Strain along [0001] under uniaxial stress required for a target transverse strain in Y2SeO2 (P-3m1)

For Y2SeO2 (P-3m1), the strain along [0001] under uniaxial stress giving a transverse strain of 0.60 %, within 0.06 %, was sought. The runs used LAK in VASP 6.6.1. Runs were available for -2, -1, +1 and +2 %, and only for these.

A first run was made at -1 %. It gave 0.28 %.

The result up to this point was too low, and a crystal that is stretched in one direction usually shrinks across it. The search accordingly moved to -2 %, where the value was 0.57 %.

This lay close enough to 0.60 %, and the search was ended after two runs.